## Pressure as a means of setting the lattice parameter a of SiC2N4 (Pn-3m)

Using the unnamed code and PBEsol, a series of runs was performed on SiC2N4 (Pn-3m) to locate the pressure at which its lattice parameter a equals 6.6692 Å within 0.0040 Å. The available settings are limited to 0, 1, 2, 3 and 4 GPa.

At 2 GPa, the initial calculation yields 6.6284 Å. The result up to this point is too low. Given that pressure usually shortens the lattice parameters, the setting 0 GPa is taken next, and it gives 6.6686 Å. This agrees with the target of 6.6692 Å within the tolerance, and the search ends after two runs.